This section finds the strain along [001] under uniaxial stress that gives LaB6 (Pm-3m) a phonon-limited resistivity at 300 K of 7.96 μΩ cm, within 0.10 μΩ cm. All runs used PBEsol as implemented in the unnamed plane-wave code. Only 0, +1, +2 and +3 % are available as settings for the runs.

A first calculation at +2 % yields 7.77 μΩ cm.

Since the result is too low, we tried +1 % to see the trend. It gives 7.32 μΩ cm.

The step was in the wrong direction. A run at +3 %, on the other side, gives 8.27 μΩ cm.

The search ended without a setting that meets the tolerance. The results for the neighbouring settings +2 % and +3 % bracket the target of 7.96 μΩ cm, yet both miss it. +2 % comes closest, at 7.77 μΩ cm. A linear fit between the two points crosses the target at about +2.4 %.